# Which of the crystals of space group R3 has the band gap we want

The question is which of 9 crystals of space group R3 has a band gap of 1.12 eV, within 0.08 eV. I calculated the band gap for one candidate at a time, with BLYP in VASP. The crystal structures had been relaxed beforehand with PBE, a different method from the one used here. Each candidate's mean atomic mass is already available. I list them below.

```
candidate   mean atomic mass (u)
GaIn2BiSe6                  98.2
AlIn6Sb7                   112.0
GaIn2BiS6                   70.1
Al2GaInSe6                  71.2
AlGa6Sb7                    92.7
Al2Te3                      87.4
YCr2BiO6                    49.8
GaIn2BiO6                   60.4
Al2GaInO6                   33.5
```

Earlier results for crystals of space group R3 show that those with a higher mean atomic mass mostly have a smaller band gap. I used that to choose among the candidates.

1. I started with GaIn2BiO6, which gives 2.06 eV.
2. That is too high. So the next candidate has a higher mean atomic mass: Al2Te3, at 87.4 u. It gives 0.62 eV.
3. The linear estimate from the last two results points to a mean atomic mass near 78.0 u. The closest remaining candidate is Al2GaInSe6, with 71.2 u. Its result is 0.00 eV.
4. The rule of thumb doesn't hold for Al2GaInSe6. Its result moved away from the target, so mean atomic mass is not the whole story. To raise the value, a candidate with a lower mean atomic mass was selected. GaIn2BiS6, with 70.1 u, gave 1.10 eV.

This is the one. The search among the crystals stops here.